Using r2SCAN in VASP, the band gap was computed candidate by candidate to find, among 10 crystals that contain oxygen, one at 1.540 eV within 0.200 eV. The calculations were carried out on structures relaxed with PBEsol.

The table below gives the known mean atomic mass of each candidate.

| candidate | mean atomic mass (u) |
|---|---|
| InAgSO (R3m) | 67.69 |
| Al4GaBi3O12 (R3) | 49.83 |
| BaSrP4O12 (P2/m) | 30.05 |
| RhWMo2O8 (Cmm2) | 50.55 |
| Y6TaNbO14 (C2/m) | 46.88 |
| La2Pt2O7 (Fd-3m) | 70.91 |
| KLaSn2O6 (I-42m) | 51.14 |
| HfCdO3 (R3c) | 67.78 |
| Si2GeSnO8 (C2) | 31.29 |
| SrCaZr2O6 (Fm-3m) | 40.61 |

Earlier results for crystals that contain oxygen showed that those with a higher mean atomic mass mostly had a smaller band gap. This trend guided the choice of candidates.

We began with Y6TaNbO14, which gave 3.434 eV. This result was too high, so a crystal with a higher mean atomic mass was taken next: InAgSO, with 67.69 u, gave 0.000 eV. As the result was too low, KLaSn2O6 followed, with a lower mean atomic mass of 51.14 u. It gave 2.360 eV. The interval from 51.14 u to 67.69 u in mean atomic mass was indicated by the results and the search rule as the location of the wanted crystal. No untried candidate lay within it, so the search was closed. The closest computed value was that of KLaSn2O6, 2.360 eV.